Using VASP 6.6.1 with r2SCAN, we calculate the work function of 13 films with (0001) faces one by one until one comes to 4.70 eV, within 0.04 eV.

Known values of the mean nearest-neighbour distance, from earlier calculations, are as follows:

| candidate | crystal structure | film | mean nearest-neighbour distance (Å) |
|---|---|---|---|
| MoSi2(0001) | P6_222 | 6.6 Å | 2.512 |
| In(0001) | hcp | 7.9 Å | 3.275 |
| Al(0001) | P6_3/mmc | 11.8 Å | 2.808 |
| TiNi3(0001) | P6_3/mmc | 10.3 Å | 2.458 |
| NbSi2(0001) | P6_222 | 13.1 Å | 2.569 |
| Sb(0001) | R-3m | 11.0 Å | 2.929 |
| WSn2(0001) | P6_222 | 7.5 Å | 2.792 |
| Sc3Al(0001) | P6_3/mmc | 9.9 Å | 3.020 |
| Ti3Pb(0001) | P6_3/mmc | 9.5 Å | 2.819 |
| In3Ag2(0001) | P-3m1 | 17.5 Å | 2.853 |
| Li(0001) | – | 10 Å, Li at the surface | 3.007 |
| Te(0001) | P3_121 | 8.0 Å | 2.673 |
| Zr3N2(0001) | R-3c | 10.4 Å | 2.179 |

For films with (0001) faces, earlier results link a larger mean nearest-neighbour distance to a smaller work function in most cases. Candidates are picked with this in mind.

The first candidate is Sc3Al(0001), and its work function comes out as 3.75 eV. The result falls short of the target. We move to a smaller mean nearest-neighbour distance and take TiNi3(0001) (2.458 Å), which yields 5.11 eV. A linear estimate from the last two results gives a mean nearest-neighbour distance of about 2.627 Å. The closest remaining candidate is Te(0001), at 2.673 Å, which yields 4.70 eV. That meets the target of 4.70 eV within the tolerance. The search ends here, after three runs.